Finding a crystal with a given band gap among crystals that contain arsenic

We want to find, among 13 crystals that contain arsenic, one with a band gap of 1.49 eV, give or take 0.06 eV. Candidates are calculated one after another with PBEsol0 in PySCF. The crystal structures were relaxed beforehand with r2SCAN.

We already have the mean atomic mass for all the candidates. It is given in the table below.

```
candidate    structure  mean atomic mass (u)
In2AsP           P-4m2                    84
AlIn3As2P2          C2                    73
AlInAs2           P3m1                    73
Al3AsP2           P3m1                    36
In4AsP3          P-43m                    78
Al3Sb2As          P3m1                    67
Ga4SbAs3         P-43m                    78
In4As3P          P-43m                    89
Al2InAs3          P3m1                    66
AlIn2SbAs2       I-4m2                    88
AlIn3Sb2As2         C2                    96
Al3InAsP3         Pmm2                    45
AlIn2SbAs2        Imm2                    88
```

Previous results for crystals that contain arsenic point to a trend: a higher mean atomic mass mostly comes with a smaller band gap. The search follows this trend. The first candidate is AlIn3As2P2, and its band gap comes out as 1.85 eV. The result is too high. Choosing a higher mean atomic mass, we take In2AsP, whose mean atomic mass is 84 u, and get 1.22 eV. This is below the target, so we move to a crystal with a lower mean atomic mass, namely In4AsP3 (78 u), which gives 1.52 eV. This is the crystal we were looking for, so the search ends here.